A survey of crystals that contain indium in pursuit of a target band gap

Here, 12 crystals that contain indium are candidates for a band gap of 1.74 eV, with a tolerance of 0.10 eV. Their band gaps are calculated singly with LDA, run in VASP, until one fits. The candidates are listed below together with their mean atomic mass, which is known beforehand.

```
candidate          mean atomic mass (u)
Ga5InN6 (P3m1)                    45.62
InCuPd (P3m1)                     94.93
InSe (C2/m)                       96.90
In4Se3 (Pnnm)                     99.46
ScInN2 (Pmmn)                     46.95
Mg4AlIn3 (R-3m)                   58.58
LiInO2 (I4_1/amd)                 38.44
Sc2AlIn3N6 (C2/m)                 45.45
Al2GaInO6 (P-3m1)                 33.45
NbVIn2O8 (P2)                     41.79
AlInO3 (R3c)                      37.96
In3AsP2 (I-4m2)                   80.22
```

In crystals that contain indium, as earlier calculations show, a higher mean atomic mass mostly coincides with a smaller band gap. The search takes this tendency as its guide.

The first calculation, for In3AsP2, yields 0.24 eV.

The result falls short of the target, and the search turns to a lower mean atomic mass. The choice is Sc2AlIn3N6, at 45.45 u, which yields 2.16 eV.

A linear estimate from the last two results gives a mean atomic mass of about 53.06 u. Mg4AlIn3 is nearest among those left. Its mean atomic mass is 58.58 u, and it gives 0.00 eV.

Linear estimation gives a mean atomic mass of about 48.00 u for the target. Among the candidates left, ScInN2 lies nearest at 46.95 u, and its result is 1.68 eV.

That matches the target of 1.74 eV, so this crystal is the one being looked for.